Which crystal should we pick? The candidates are 9 crystals that contain arsenic. The goal is a longitudinal speed of sound of 4.65 km/s, within 0.08 km/s. We compute the longitudinal speed of sound of each candidate separately, with PBE in GPAW. The mean atomic mass needs no new calculation. Here are the known values for all candidates.

```
candidate	structure	mean atomic mass (u)
Al4SbAs3	P-43m	57
In3AsP2	Imm2	80
HfAs	rock salt	127
Al4AsP3	Pm	34
Li4ZnCd3As4	P-43m	61
InBAs2	P-4m2	69
Al2AsP	P2_1/m	40
ZnSiAs2	I-42d	61
GaAlAs2	P3m1	62
```

For crystals that contain arsenic, past results show a trend. When the mean atomic mass is higher, the longitudinal speed of sound is mostly lower. We let this guide the search. We start with Al2AsP. The result is 6.40 km/s. Since the value exceeds the target, the next candidate should have a higher mean atomic mass. This is In3AsP2, at 80 u, which yields 4.44 km/s. From a straight line through the last two results, we expect the target near a mean atomic mass of 76 u. Among those left, InBAs2 is nearest, with 69 u. There we get 4.89 km/s. After three runs, the search stops here. The results so far and the search rule point to a mean atomic mass between 69 u and 80 u. None of the untried candidates has a value in that range. The closest result was that of In3AsP2, at 4.44 km/s.